The question was which of 11 nitrogen-doped crystals had a substitution energy of 1.34 eV, within 0.30 eV. The substitution energy was calculated for one candidate at a time with PBEsol in the unnamed plane-wave code.

The following table lists the change in volume per atom of every candidate, as obtained in earlier calculations.

| candidate | crystal structure | defect | change in volume (%) |
|---|---|---|---|
| TiTaC2 | R-3m | N-doped, cell of 28 atoms | -0.3 |
| Cu2GeSe2S | Cmc2_1 | N-doped, cell of 36 atoms | -3.0 |
| Na2SO4 | Fddd | N-doped, cell of 28 atoms | 1.1 |
| Ba2LaTaO6 | R-3 | N-doped, cell of 30 atoms | 0.5 |
| TiFe4Si3 | P4/mmm | N-doped, cell of 32 atoms | 0.7 |
| VB2 | P6/mmm | N-doped, cell of 24 atoms | 0.6 |
| AlHO2 | Pa-3 | N-doped, cell of 32 atoms | 1.2 |
| PaSO | half-Heusler | N-doped, cell of 24 atoms | -1.9 |
| LaRh3B | Pm-3m | N-doped, cell of 40 atoms | -0.2 |
| SrS | rock salt | N-doped, cell of 54 atoms | -1.1 |
| AlIn5As2P4 | Cm | N-doped, cell of 36 atoms | -2.9 |

In earlier results for nitrogen-doped crystals, those with a larger change in volume per atom tended to have a higher substitution energy. Candidates were chosen with this in mind.

First, N-doped VB2 was taken, giving a substitution energy of 3.33 eV. To bring the value down, N-doped LaRh3B was calculated next, its change in volume per atom being -0.2 % and thus smaller. The result was 1.53 eV. The crystal therefore met the requirement, and the search stopped here.